For MoTe4Br (P-1), I searched for the pressure that gives a density of 6.718 g/cm³, within 0.040 g/cm³. The runs used r2SCAN+D3(BJ) in GPAW. The settings available to me are 0, 1, 2 and 4 GPa, and nothing in between.

At 0 GPa, the first result is 6.279 g/cm³.

The current value is too low. The relevant fact here is that pressure raises the density. Following it, the next setting is 2 GPa. That run gives 6.736 g/cm³. That result meets the target within the tolerance. No further runs are needed.